Among 10 films that contain selenium, one with an ionisation energy of 5.287 eV, to within 0.030 eV, is sought. Each candidate is calculated in turn with PBE+D3(BJ) in VASP. Before these calculations, all structures had been relaxed with PBEsol.

For each candidate, the band gap is known from earlier calculations:

```
candidate          crystal structure   film  band gap (eV)
Cd5TeSeS3(11-20)                 R3m  8.5 Å          1.468
Zn3BeSeS3(11-20)                P3m1  3.7 Å          3.412
Zn3Hg2SeS4(11-20)                R3m  7.9 Å          1.645
GaCuSe2(110)                   I-42d  7.9 Å          1.125
Zn2SeS(11-20)                    R3m  5.8 Å          2.179
ZnHg2Te2Se(100)                 Imm2  8.8 Å          0.718
ZnCd2SeS2(100)                  Imm2  8.1 Å          1.812
Zn3SeS2(11-20)                  P3m1  7.7 Å          2.331
ZnCd4Se3S2(100)                 Imm2  8.3 Å          1.652
ZnSe(11-20)                 wurtzite  8.0 Å          2.223
```

Among films that contain selenium, a larger band gap has mostly gone with a higher ionisation energy in earlier results. The search uses this to pick the next candidate.

Zn3SeS2(11-20) comes first and gives an ionisation energy of 5.889 eV.

The target lies below this value, so Cd5TeSeS3(11-20), at a smaller band gap of 1.468 eV, is calculated next: 5.623 eV.

Too high, so the search moves to a smaller band gap. ZnHg2Te2Se(100), with 0.718 eV, gives 5.000 eV.

A straight line through the last two points suggests a band gap of about 1.064 eV, so GaCuSe2(110), with 1.125 eV, is next. It gives 5.123 eV.

The results so far and the rule guiding the search place the wanted crystal at a band gap between 1.125 eV and 1.468 eV. No untried candidate falls in this range. The closest result was that of GaCuSe2(110), at 5.123 eV.